The aim is to find the pressure at which the elastic constant C44 of LiCl (rock salt) reaches 27.6 GPa, to within 0.4 GPa. The elastic constant C44 is calculated with PBE in Quantum ESPRESSO. Calculations are available only at the following settings: 0, 2.5, 5 and 7.5 GPa.

Starting at 0 GPa, the result is 24.9 GPa. The first run was made at a setting at one end of the range, and its value was too low, so only settings on one side remain. The next run therefore uses 5 GPa, which gives 30.4 GPa.

On a straight line through the two latest runs, the target falls at about 2.5 GPa. At 2.5 GPa, the nearest setting, the value is 27.8 GPa. As this falls within the tolerance, the search is complete.